Search over biaxial strain in the (0001) plane for AuGe2SbTe5 (P3m1): the strain normal to the plane should come to 2.7 % within 0.3 %. Calculations: PET-OMat-S, UPET. Only the settings -2, -1, +1 and +2 % are open for runs.

Run 1 at +1 % yields -1.2 %. The last result is too low, and a crystal that is stretched in a plane usually gets thinner across it. The next run therefore uses -1 % and gives 1.4 %. Drawing a straight line through the last two results gives about -2.0 %. -2 % is the nearest setting and yields 2.7 %. That lies close enough to the target of 2.7 %, and the search stops here after three runs.